The question is at which pressure the mean nearest-neighbour distance of ZrSe2 (CdI2 type) reaches 2.650 Å, within 0.001 Å, and LDA calculations in GPAW 26.7.0 are used to find it. Keep in mind that the available settings are limited to 0, 0.5, 1 and 2 GPa.

Starting at 0 GPa, the calculation yields 2.653 Å. Because pressure usually brings the atoms closer together, a result that is too high points toward 1 GPa. Running that setting gives 2.647 Å. A linear estimate from the last two results points to roughly 0.50 GPa. Running at 0.5 GPa, the nearest setting to that, gives 2.650 Å. The result is within the tolerance, which ends the search after three runs.